Among 10 crystals that contain nickel, one with a shear modulus of 47.5 GPa, within 2.0 GPa, is sought. Candidates are calculated one at a time with PET-OMat-S in UPET 0.3.1.

Each candidate's volume per atom is known from earlier calculations and appears in the following table.

```
candidate,volume per atom (Å³)
CoNiPtSi6 (I4mm),14.05
CoNiW2 (Pmmm),13.27
Co3NiCu8Ag4 (P3m1),13.21
Al4Ni3Cu2Ir (P3m1),13.92
Li2NiCuO4 (I-4m2),8.66
Al3FeNi4 (Cmmm),11.90
Ni2CuAg3Sn2 (Amm2),16.36
NiPtSi2 (Pmn2_1),13.83
CoNi2B3 (C2/m),7.95
TiCoNi2Si2 (Pmc2_1),12.26
```

Among crystals that contain nickel, a larger volume per atom mostly goes with a lower shear modulus, according to earlier results. The choice of candidate follows this.

Calculated first, CoNi2B3 gives a shear modulus of 116.0 GPa.

That lies above the target. Choosing a larger volume per atom leads to CoNiPtSi6, at 14.05 Å³, which gives 41.9 GPa.

The last two results, joined by a straight line, suggest a volume per atom of about 13.59 Å³. Among the remaining crystals, NiPtSi2 at 13.83 Å³ is closest. It gives 64.0 GPa.

The result is too high. Next is Al4Ni3Cu2Ir, whose volume per atom is larger at 13.92 Å³, and it gives 47.0 GPa.

The answer is Al4Ni3Cu2Ir, with 47.0 GPa, after four runs.